Which of 12 crystals that contain tellurium has a refractive index of 2.12, within 0.03? To find out, the refractive index is calculated with r2SCAN in the unnamed plane-wave code for one candidate at a time.

Each candidate has a minimum direct gap known from earlier calculations. These values appear in the following table.

```
candidate	minimum direct gap (eV)
Mg2AlAuTe4 (I-42m)	1.66
SrPtTeO6 (P312)	2.82
In2TeS (Pmn2_1)	1.59
LiTaCu2Te4 (P-42m)	1.60
CaTe (rock salt)	3.06
Mg6TeSe5 (P3m1)	2.26
Mg2PbTe2Se (Cm)	1.81
MgCdTe2 (Pmc2_1)	2.06
MgTe (NiAs type)	2.73
TeO2 (P2_12_12_1)	3.67
Th2TeN2 (I4/mmm)	2.04
Zn5CdTe6 (P31m)	1.65
```

Among crystals that contain tellurium, a larger minimum direct gap has mostly gone together with a lower refractive index in earlier results, and the search makes use of this.

Calculated first, Zn5CdTe6 has a refractive index of 2.76.

Above the target as it is, this result calls for a crystal with a larger minimum direct gap. The choice falls on CaTe, with 3.06 eV, which gives 2.43.

Since the value exceeds the target, the search moves to TeO2, whose minimum direct gap of 3.67 eV is larger. Its result is 2.14.

Thus TeO2 is the crystal sought, with a value of 2.14, found after three runs.